# Tuning the mean nearest-neighbour distance of LiS (P6_3/mmc) by share of S replaced by Se

Question: at which share of S replaced by Se does the mean nearest-neighbour distance of LiS (P6_3/mmc) come to 2.5110 Å, within 0.0100 Å? I answer it with PBEsol calculations in VASP 6.6.1. Only 0, 25, 50, 75 and 100 % can be computed, so I stay with those.

The first run, at 25 %, gives 2.4018 Å. Too low, direction unknown. I try 50 % and get 2.4548 Å.

From a straight line through the last two runs: about 77 %. Next run at 75 %, the closest I can use. Result: 2.5147 Å. This result is within the tolerance, so no further runs are needed.